The task is to find which of 15 crystals that contain indium has a band gap of 0.58 eV, within 0.09 eV. The band gap is calculated for one candidate at a time with PBE+D3(BJ) in ABINIT 10.8.3. Structural relaxation preceded the calculations and was carried out with PBE. The candidates and their known mean atomic mass are listed below.

| candidate | mean atomic mass (u) |
|---|---|
| In2Pb2O5 (Ima2) | 80 |
| Al2Ga3InN6 (Cm) | 38 |
| GaInN2 (P3m1) | 53 |
| Al3Ga2InN6 (Cm) | 35 |
| AlInP2 (P3m1) | 51 |
| Al5InN6 (Cm) | 28 |
| Sr2In2O5 (Ima2) | 54 |
| Al2GaInP4 (Pm) | 45 |
| Al2GaIn3N6 (P31m) | 46 |
| Al3GaIn2P6 (P31m) | 47 |
| Ga5InN6 (Cm) | 46 |
| AlIn5P2N4 (Cm) | 60 |
| AlGa2In3N6 (P31m) | 50 |
| In2AsP (R3m) | 84 |
| Al4GaInN6 (Cm) | 31 |

Earlier results for crystals that contain indium show that those with a higher mean atomic mass mostly have a smaller band gap. This guides the choice of candidates. Starting with Al2GaIn3N6, the calculated band gap is 0.75 eV. Since the value exceeds the target, the search moves to a higher mean atomic mass and takes AlGa2In3N6 (50 u). Its result is 0.53 eV. This meets the target within the tolerance, and the crystal sought is thus identified.